**Finding a target ionisation energy among films that contain aluminium**

The task was to find a crystal with an ionisation energy of 5.62 eV, within 0.09 eV, among 14 films that contain aluminium. Calculations used PBEsol+D3 in SIESTA, one crystal after another. A prior relaxation with PBE supplied the crystal structures. The band gap of every candidate was already known from earlier calculations. Here they are.

| candidate | crystal structure | film | band gap (eV) |
|---|---|---|---|
| LaAlO3(100) | I4/mcm | 5.4 Å | 3.72 |
| AlAs(110) | zinc blende | 10.1 Å | 0.77 |
| GaAlSb2(11-20) | R3m | 13.2 Å | 0.68 |
| Al2O3(100) | C2/m | 17.4 Å | 4.07 |
| AlGa2SbAs2(010) | Cm | 6.3 Å | 0.21 |
| Al2InSb3(11-20) | P3m1 | 6.7 Å | 0.17 |
| AlSb(110) | zinc blende | 11.0 Å | 0.53 |
| AlGa2AsP2(11-20) | P3m1 | 5.9 Å | 0.44 |
| AlGaO3(11-20) | R3c | 4.9 Å | 1.88 |
| AlGa4Sb5(11-20) | R3m | 8.8 Å | 0.68 |
| AlN(110) | zinc blende | 9.3 Å | 2.59 |
| AlIn2As2P(11-20) | P3m1 | 4.2 Å | 1.85 |
| InAlN2(11-20) | P3m1 | 6.7 Å | 1.18 |
| AlIn2P3(11-20) | P3m1 | 4.1 Å | 2.01 |

We relied on a trend seen in films that contain aluminium. Where the band gap was larger, the ionisation energy was mostly higher too. The next candidate was picked on that basis. We started with AlGa2SbAs2(010). It gave 4.92 eV. Below the target. A crystal with a larger band gap was needed. We took InAlN2(11-20) (1.18 eV), which gave 5.41 eV. The linear estimate gave a band gap of about 1.60 eV. AlIn2As2P(11-20), at 1.85 eV, was the nearest candidate left. Its result was 5.39 eV. The result for AlIn2As2P(11-20) moved away from the target. This went against the rule of thumb. So band gap was not all that counted. The search went on. Since the result is below the target, we turn to a crystal with a larger band gap, namely AlIn2P3(11-20) (2.01 eV). It gives 5.60 eV. This crystal met the target of 5.62 eV. The search ended.